**Locating a target minimum direct gap among crystals that contain germanium**

Calculations with r2SCAN+rVV10 in VASP, one candidate at a time, are to find which of 12 crystals that contain germanium has a minimum direct gap of 4.4 eV within 0.2 eV. All structures used here had previously been relaxed with r2SCAN.

The candidates and their known mean atomic mass are these:

```
candidate,mean atomic mass (u)
Si3GeO8 (Pmmm),23.7
ZrHfGe2O8 (Cm),45.2
BaSr2Ge3O9 (P4/mmm),45.0
Sc2Ge2Te3S2 (Cm),75.8
Mg2SiGeO6 (Cc),24.5
ZrGeO4 (R-3m),38.0
Zr2HfGeO8 (Amm2),46.8
CsGeI2Br (P4/mmm),107.8
ZnGeAs2 (I-42d),72.0
TiGeO4 (P2_1/c),30.7
Sr6GeO8 (Fm-3m),48.4
SiGe (P6_3mc),50.4
```

In crystals that contain germanium, as earlier results show, the minimum direct gap mostly falls as the mean atomic mass rises, being smaller where the mean atomic mass is higher, and the choice follows this.

The first candidate is Si3GeO8, with a minimum direct gap of 4.9 eV. Since the result is too high, TiGeO4 is taken next, with its higher mean atomic mass of 30.7 u. It gives 1.9 eV. A straight line through the two latest results suggests a mean atomic mass near 24.9 u. The remaining crystal closest to it is Mg2SiGeO6 (24.5 u), with a result of 4.3 eV. The result meets the target of 4.4 eV within the tolerance, so this is the crystal sought.